### Screening crystals that contain vanadium for a target density

The aim here is to find which of 11 crystals that contain vanadium has a density of 5.841 g/cm³ within 0.100 g/cm³, calculating the density with MACE-MPA-0 in MACE for one candidate at a time.

The candidates are listed below together with their mean atomic mass, known in advance.

\begin{tabular}{lr}
\hline
candidate & mean atomic mass (u) \\
\hline
CaMgV2P4 (P4/mmm) & 36.27 \\
VMoP2 (P-6m2) & 52.21 \\
VPt (Pmma) & 123.01 \\
Ti3VO8 (P-4m2) & 26.88 \\
ZrVS4 (Pc) & 45.07 \\
V2ZnAl5 (Cmmm) & 37.77 \\
Sc2TaVAl2As2 (Pm) & 65.70 \\
V2WO8 (Cmm2) & 37.61 \\
VAg3O4 (C2/c) & 54.82 \\
ScHfV2Al4Sb4 (C222) & 76.69 \\
VCu3O4 (I-42m) & 38.20 \\
\hline
\end{tabular}

For crystals that contain vanadium, previous results indicate that the density is mostly higher when the mean atomic mass is higher, and the search made use of this.

The first calculation, for ScHfV2Al4Sb4, gives a density of 6.566 g/cm³.

To bring the value down, the search moves to a lower mean atomic mass and takes Sc2TaVAl2As2 (65.70 u), which gives 6.319 g/cm³.

A linear estimate based on the last two results suggests a mean atomic mass of about 44.43 u. The nearest remaining candidate is ZrVS4, at 45.07 u, with a result of 4.117 g/cm³.

The two most recent results, joined by a straight line, point to a mean atomic mass near 61.22 u, and VAg3O4, with 54.82 u the closest of those left, gives 5.785 g/cm³.

That matches 5.841 g/cm³ within the tolerance, so this crystal is the one being looked for.